**Selecting from crystals that contain germanium by effective hole mass**

There are 8 crystals that contain germanium to choose from. The aim is an effective hole mass of 0.337 mₑ, within 0.070 mₑ. Candidates are calculated one after the other with PBE in CP2K. We begin with known results. Earlier calculations provide the minimum direct gap of each candidate, as listed below.

| candidate | structure | minimum direct gap (eV) |
|---|---|---|
| HfSi2GeO8 | R3m | 3.78 |
| Ge2O3 | P2_1/c | 1.92 |
| HfPtGe | half-Heusler | 1.11 |
| Sc2GeTe2S2 | Imm2 | 0.87 |
| HfGeO4 | P2_1/c | 2.30 |
| HfGe2SnO8 | Cmmm | 1.27 |
| SiGe | P2_1/m | 0.67 |
| Mg2GeO4 | P-3m1 | 3.11 |

We draw on earlier results for crystals that contain germanium. In these, a larger minimum direct gap usually comes with a larger effective hole mass. The search is guided accordingly.

First, Mg2GeO4 is calculated. Its effective hole mass is 2.608 mₑ.

This is too high. The next candidate should have a smaller minimum direct gap. We take SiGe, with a minimum direct gap of 0.67 eV. It gives 0.132 mₑ.

On a linear estimate, the target corresponds to a minimum direct gap of about 0.87 eV. The nearest remaining candidate is Sc2GeTe2S2, with a minimum direct gap of 0.87 eV. It yields 0.337 mₑ.

This is the crystal we were looking for.